### Searching crystals of space group P3m1 for a target minimum optical phonon frequency

Target: a minimum optical phonon frequency of 18 cm⁻¹, within 2 cm⁻¹, among 9 crystals of space group P3m1. Candidates were calculated one by one with PET-OMat-S in UPET 0.3.1.

The table gives the volume per atom of each candidate, taken from earlier calculations.

```json
[
  {"candidate": "AlInB4N6", "volume per atom (Å³)": 8.160},
  {"candidate": "PdPt2Mo3Si3", "volume per atom (Å³)": 17.532},
  {"candidate": "GaIn2AsN2", "volume per atom (Å³)": 18.326},
  {"candidate": "CdPbTe2", "volume per atom (Å³)": 42.153},
  {"candidate": "Al2B2SbN3", "volume per atom (Å³)": 11.397},
  {"candidate": "CoSnN2", "volume per atom (Å³)": 13.090},
  {"candidate": "Zr3CrMo4N8", "volume per atom (Å³)": 10.789},
  {"candidate": "Zn2HgTe3", "volume per atom (Å³)": 31.912},
  {"candidate": "Co5Ni3SiGe3", "volume per atom (Å³)": 11.522}
]
```

The choice is guided by earlier results for crystals of space group P3m1: in these, a larger volume per atom usually comes with a lower minimum optical phonon frequency.

We began with Co5Ni3SiGe3, which gives 67 cm⁻¹. The result is above the target, so we moved to Zn2HgTe3, whose volume per atom is larger at 31.912 Å³. It gives 26 cm⁻¹. Too high. A larger volume per atom should help, so CdPbTe2 (42.153 Å³) comes next, giving 17 cm⁻¹. This is the crystal sought, so the search ends here.